Finding the biaxial strain in the (0001) plane that gives NaNbO3 (R3c) a chosen mean nearest-neighbour distance

For NaNbO3 (R3c), a mean nearest-neighbour distance of 2.0229 Å is targeted, with a tolerance of 0.0010 Å. The biaxial strain in the (0001) plane is varied, and each setting is calculated with PET-OMat-S in UPET 0.3.1. The search is restricted to 0, +0.8, +1.6 and +2.4 %, since runs are possible at these settings alone.

The search begins at +2.4 %, which gives 2.0419 Å.

The value obtained so far was too high. It is known that stretching a crystal usually moves its atoms apart. The next run therefore used +0.8 %, on the side this points to. It gave 2.0235 Å. The target was 2.0229 Å, and this result lies within the tolerance. The search therefore ends.